# Adjusting pressure to reach a set lattice parameter a for AlGaSbN (R3m)

Calculations with PBE+D3(BJ) in VASP 6.6.1 are used to find the pressure at which the lattice parameter a of AlGaSbN (R3m) equals 3.12 Å to within 0.01 Å. The search is confined to 0, 2, 4 and 8 GPa, since runs are possible at these settings only.

The initial calculation is made at 4 GPa and returns 3.10 Å. The result so far is too low, and pressure usually shortens the lattice parameters. On that basis the search continues with 0 GPa, which returns 3.14 Å. By a linear estimate the target lies at about 2.0 GPa. The nearest setting, 2 GPa, is run next and gives 3.12 Å. That meets the target of 3.12 Å within the set tolerance, so no further runs are needed.